Among 17 crystals that contain gold, I looked for one with a maximum atomic spin moment of 1.2 μB within 0.2 μB, calculating the maximum atomic spin moment with PBE+U in VASP 6.6.1 for one candidate at a time.

The volume per atom of every candidate is known from earlier calculations and is given in the following table.

```
candidate            volume per atom (Å³)
Eu2AuPd3Si4 (P-4m2)                  18.7
V3AuO8 (P2_1/m)                      13.1
MnAu2O3 (Pmmn)                       13.7
CoAu2O4 (Pnma)                       13.8
Hf2MnAu2F14 (C2/m)                   15.7
FeAuO3 (Cm)                          13.5
CoAgAuO2 (C2/c)                      17.2
SrEu2Au2 (R-3)                       32.8
Gd2AuSi3 (Fmmm)                      20.4
Mn2AgAuF6 (P-1)                      14.6
Eu2In3Au (Cmcm)                      28.3
NiAuF4 (Cmmm)                        13.8
BaGdAuSe3 (Cmcm)                     27.6
Ni2AgAuF7 (Imma)                     13.6
Gd3Ni2Au (Pnma)                      22.2
EuIn4Au (Cmcm)                       26.2
V4Cu3AuO12 (R-3)                     10.1
```

Among crystals that contain gold, a larger volume per atom has in earlier calculations mostly gone together with a larger maximum atomic spin moment, and I relied on this to choose the next candidate.

The first candidate was FeAuO3, for which I obtained a maximum atomic spin moment of 4.2 μB.

With the result too high, I selected V4Cu3AuO12, which has a smaller volume per atom of 10.1 Å³. It yielded 1.1 μB.

The crystal thus meets the criterion, and the search was complete after two runs.